The task is to find, among 10 crystals of space group C222_1, a crystal with a band gap of 2.763 eV, give or take 0.100 eV. Calculations with r2SCAN, carried out in the unnamed plane-wave code, are made for one candidate after another.

Each candidate's mean atomic mass, known beforehand, appears in the table that follows.

| candidate | mean atomic mass (u) |
|---|---|
| SiS2 | 31 |
| GeO2 | 35 |
| CO2 | 15 |
| AlGa2Sb3 | 89 |
| NaLiIn2Se4 | 72 |
| NaLiGa2Se4 | 61 |
| SnSe2 | 92 |
| NaLiAl2Se4 | 50 |
| TiO2 | 27 |
| AlGa2Sb2As | 81 |

In earlier results for crystals of space group C222_1, a higher mean atomic mass has mostly been accompanied by a smaller band gap. We use this trend to decide which of the candidates to examine.

The search begins with NaLiIn2Se4, which yields 1.971 eV.

Because the last value is too low, the next candidate should have a lower mean atomic mass. NaLiGa2Se4, at 61 u, is chosen and yields 2.428 eV.

If the last two results are joined by a straight line, the target falls at a mean atomic mass of about 53 u. The nearest candidate still available is NaLiAl2Se4, at 50 u, with a result of 3.223 eV.

At this point the search comes to an end without finding the crystal it was after. Both the guiding rule and the earlier results indicate a mean atomic mass between 50 u and 61 u, but among the candidates not yet tried there is none whose mean atomic mass lies between these bounds. The closest of the computed values was that of NaLiGa2Se4, namely 2.428 eV.